**A search among crystals with the zinc-blende structure for a prescribed static permittivity**

Using VASP at the PBE level, we calculate the static permittivity of 10 crystals with the zinc-blende structure one at a time until a value of 7.17, within 0.30, is found. Earlier calculations provide the minimum direct gap for every candidate, as summarised in the following table.

```
candidate  minimum direct gap (eV)
ScAs                           1.6
CaS                            3.8
GaP                            1.6
BN                             8.8
LiCl                           6.0
MgS                            3.4
MgO                            3.5
MgSe                           2.5
TlCl                           3.3
MgTe                           2.3
```

Earlier results for crystals with the zinc-blende structure indicate that those with a larger minimum direct gap mostly have a lower static permittivity, and this trend guides the choice of candidates. MgTe is calculated first and gives 7.97. The result is above the target, so TlCl, with a larger minimum direct gap of 3.3 eV, is calculated next and gives 6.84. The result is below the target, so MgSe, with a smaller minimum direct gap of 2.5 eV, is calculated next and gives 7.26. As this matches the target within the tolerance, the crystal sought has been found and the search terminates.